Here we search 14 crystals of space group P-3m1 for one with a minimum direct gap of 2.788 eV, accepting a deviation of 0.090 eV. The calculations, made one candidate at a time, use MS2 in GPAW. All structures had been relaxed beforehand, using PBE.

The following table lists the known mean atomic mass of each crystal.

| candidate | mean atomic mass (u) |
|---|---|
| Pb3Se2S | 135.3 |
| SrMg2FeH8 | 16.7 |
| Sc2InN3 | 41.1 |
| Sc2AlN3 | 26.5 |
| KAu3O2 | 110.3 |
| BaCd2P2 | 84.8 |
| GaInCu2O4 | 47.0 |
| SiGe | 50.4 |
| RbAu3O2 | 118.1 |
| Sc2GaN3 | 33.6 |
| W2MoO9 | 50.6 |
| ScInCu2O4 | 43.9 |
| Na3ICl2 | 44.5 |
| NaAu3O2 | 107.6 |

It helps to know a trend seen in earlier results for crystals of space group P-3m1: a higher mean atomic mass usually comes with a smaller minimum direct gap. We rely on this trend when picking candidates. Our starting candidate is ScInCu2O4, whose minimum direct gap is found to be 1.347 eV. This is too low, so we next choose a crystal with a lower mean atomic mass: SrMg2FeH8, whose mean atomic mass is 16.7 u. It gives 2.741 eV. This is the crystal we were looking for, and the search ends here after two runs.